Candidates: 11 films with (010) faces. Target net spin moment per atom: 1.334 μB, within 0.090 μB. Method: PBE in Quantum ESPRESSO, one candidate at a time.

The density of states near the Fermi level of every candidate is known from earlier calculations. It is listed below.

```
candidate        crystal structure                     film  DOS within 0.2 eV of the Fermi level (states/eV per atom)
Cr2AsP(010)                      –    7 Å, P at the surface                                                        0.7
FeCo(010)                   P2_1/m                    4.0 Å                                                        0.9
CoNiF4(010)                   Cmmm                    6.7 Å                                                        0.7
TiTaO4(010)                   Cmmm                   13.6 Å                                                        0.4
La2Ni2SiC3(010)                  –   9 Å, Si at the surface                                                        0.6
ScMnAu4(010)                  C2/m                    3.6 Å                                                        0.5
Mn2Fe3Co5(010)                   –  10 Å, Mn at the surface                                                        0.9
TiCrO4(010)                   Cmmm                    6.5 Å                                                        0.3
CoNiCu(010)                   Imm2                    7.2 Å                                                        1.2
Fe3Co2Ni(010)                 Cmmm                   11.7 Å                                                        1.0
Cr2SbAs(010)                     –   7 Å, Sb at the surface                                                        0.7
```

The choice is guided by earlier results for films with (010) faces. There, a higher density of states near the Fermi level usually means a larger net spin moment per atom.

Fe3Co2Ni(010) is calculated first. It gives 2.091 μB. The result exceeds the target. So the search moves to a lower density of states near the Fermi level, picking Cr2AsP(010) (0.7 states/eV per atom). The result is 1.277 μB. This is the crystal that was looked for. The search took two runs.